### Crystals that contain ruthenium screened for density of states near the Fermi level

Which of 9 crystals that contain ruthenium has a density of states near the Fermi level of 0.564 states/eV per atom within 0.040 states/eV per atom? Candidates are calculated one after the other with PBEsol in GPAW 26.7.0. The calculations were performed on structures previously relaxed with PBE.

Known values of the mean atomic mass for all candidates are given in the following table.

```
candidate,mean atomic mass (u)
Ga3Ru5 (Cmmm),89.31
NiPdPtRu3 (Pmm2),110.57
TaAlCoRu (P4mm),91.98
SrRuN2 (P4/nmm),54.18
SrCaRu2O6 (I-42m),42.58
Co3Ag5Ru2 (P-6m2),91.83
NbRuPb2O6 (P4/mmm),70.44
NiCuRu (P3m1),74.44
Pt2Ru (Immm),163.74
```

Among crystals that contain ruthenium, a higher mean atomic mass has mostly been found together with a higher density of states near the Fermi level in earlier results. This trend is used to select candidates.

1. Starting with Ga3Ru5, the result is 0.740 states/eV per atom.
2. Since the value is above the target, NiCuRu is chosen next for its lower mean atomic mass of 74.44 u. It yields 1.187 states/eV per atom.
3. For NiCuRu, the value shifted in the wrong direction. The mean atomic mass therefore does not determine the result alone, and further candidates are needed. Since the value is above the target, SrCaRu2O6 is chosen next for its lower mean atomic mass of 42.58 u. It yields 0.584 states/eV per atom.

This meets the target of 0.564 states/eV per atom, so the search ends with this crystal after three runs.